The search is for a crystal among 10 crystals of space group R-3m that contain oxygen whose electronic permittivity is 4.437, within 0.050. Candidates are calculated one at a time with PBEsol in VASP.

The table below lists the band gap of each candidate, taken from calculations made earlier.

| candidate | band gap (eV) |
|---|---|
| Mg2AlGa3O8 | 3.482 |
| LaOF | 4.242 |
| Mg3P2O8 | 4.750 |
| Ga3InCd2O8 | 1.327 |
| RbYO2 | 3.573 |
| CaZn3O4 | 1.556 |
| Mg2ZnCdO4 | 1.751 |
| Mg3ZnO4 | 3.260 |
| Ba2CuClO2 | 2.290 |
| Al3NO3 | 4.115 |

The choice of candidates rests on earlier results for crystals of space group R-3m that contain oxygen: in these, a larger band gap usually comes with a lower electronic permittivity.

Mg3ZnO4 is taken first, with a result of 3.574.

Too low a result calls for a smaller band gap. The choice falls on CaZn3O4, whose band gap is 1.556 eV, and it gives 5.001.

A straight line through the last two results suggests a band gap near 2.229 eV. Ba2CuClO2, at 2.290 eV, is the nearest remaining candidate and yields 3.789.

By a linear estimate, a band gap of about 1.898 eV should meet the target. Among the remaining crystals, Mg2ZnCdO4 lies nearest with 1.751 eV. Its result is 4.412.

It is thus the crystal that was looked for.